### The mean nearest-neighbour distance of crystals of three elements and how to select by it

Which of 14 crystals of three elements has a mean nearest-neighbour distance of 2.48 Å, to within 0.03 Å? We calculate the mean nearest-neighbour distance for one candidate at a time, using MACE-MPA-0 in MACE 0.3.16.

We begin with the mean atomic mass, already known for each candidate and collected in the table.

```
candidate              mean atomic mass (u)
FeCo4Ni3 (P-4m2)                         58
Zr3HfN4 (Cmmm)                           64
AlSbO4 (I-4)                             35
CoNiSi4 (Pmmn)                           38
MgHg2Te3 (P3m1)                         135
Al3InP4 (Pm)                             40
BaCu2O2 (I4_1/amd)                       59
Ga2InAs3 (P3m1)                          80
InAuS2 (P3m1)                            94
MnCoPt6 (R-3m)                          161
SmAuSi (P4/nmm)                         125
MnPt3O8 (C2/m)                           64
ScAuGe (half-Heusler)                   105
Mg4As2S (P4/mmm)                         40
```

Among crystals of three elements, earlier results show that a higher mean atomic mass mostly goes with a larger mean nearest-neighbour distance. This trend helps us decide which candidate to try next.

1. For MnPt3O8, our first candidate, the result is 2.01 Å.
2. We are below the target and therefore move to a higher mean atomic mass. For SmAuSi, at 125 u, we find 2.84 Å.
3. If the last two results are joined by a straight line, the target falls at a mean atomic mass of about 99 u. The remaining candidate closest to this is InAuS2, with 94 u, and we find 2.48 Å.

The result meets the condition, so this is the crystal sought, found after three runs.